### Setting the Drude plasma energy of MgAg (CsCl type) by adjusting the pressure

At what pressure does MgAg (CsCl type) reach a Drude plasma energy of 8.933 eV, to within 0.020 eV? Calculations with PBE+D3(BJ) in VASP 6.6.1 answer this. The runs are restricted to 0, 4, 8 and 12 GPa. No other settings can be used.

Starting at 8 GPa, the result is 8.809 eV. This is below the target. With only one point, the direction is not yet clear, so we try 12 GPa next, which gives 8.932 eV. This meets the target of 8.933 eV within the tolerance, so no further runs are needed.